Search for a target refractive index at 193 nm among crystals of space group I-42d

Among 16 crystals of space group I-42d, a crystal is sought whose refractive index at 193 nm equals 1.0, within 0.1. Each candidate is calculated in turn with r2SCAN in VASP.

Each candidate's band gap, from earlier calculations, appears in the table below.

```
candidate  band gap (eV)
SiSnAs2            0.000
CdGeP2             1.237
AgGaS2             1.540
AlCuS2             2.296
Zn2SiO4            3.385
CuGeP2             0.000
MgSiP2             1.620
ScCuS2             1.296
BeGeP2             1.153
CdSiAs2            1.083
MgSiAs2            1.522
GaCuSe2            0.560
ScAgS2             2.020
MgGeP2             1.735
AlAgSe2            1.777
CuBS2              1.964
```

Among crystals of space group I-42d, a larger band gap has mostly gone with a higher refractive index at 193 nm in earlier results. The choice of candidate follows this.

Calculation begins with Zn2SiO4, which gives 2.0. Since the result exceeds the target, the next candidate is AgGaS2, with a smaller band gap of 1.540 eV. Its result is 2.6. Against expectation from the band gap, the value for AgGaS2 lies further from the target. Other factors evidently play a part, and the search continues. A smaller band gap is needed after this high result, and SiSnAs2, at 0.000 eV, is calculated next, giving 1.0. Since its value falls within the tolerance, this crystal is the one sought.